Target: Young's modulus = 49.09 GPa ± 7.00 GPa. Candidates: 8 crystals with the cubic perovskite structure. Method: PBEsol in VASP, one candidate per run.

The formation energy of each candidate is known from earlier calculations and is listed below.

| candidate | formation energy (eV/atom) |
|---|---|
| CsPbBr3 | -1.398 |
| CsHgBr3 | -1.138 |
| TlPbI3 | -0.628 |
| CsPbI3 | -1.155 |
| CsPbCl3 | -1.543 |
| YVO3 | -2.816 |
| LaAlO3 | -3.449 |
| TaClF3 | -2.131 |

Among crystals with the cubic perovskite structure, a higher formation energy has in earlier results mostly gone with a lower Young's modulus. The choice of candidates follows this rule. The first candidate is YVO3, with a Young's modulus of 183.44 GPa. Since the value lies above the target, CsPbCl3 is chosen for its higher formation energy of -1.543 eV/atom. It yields 26.57 GPa. The result falls short of the target. The next candidate has a lower formation energy: TaClF3 (-2.131 eV/atom), giving 131.71 GPa. The search ends without a result. From the results so far and the rule that guided the search, the wanted crystal should have a formation energy between -2.131 eV/atom and -1.543 eV/atom. No untried candidate lies in this range. The closest result is that of CsPbCl3, 26.57 GPa.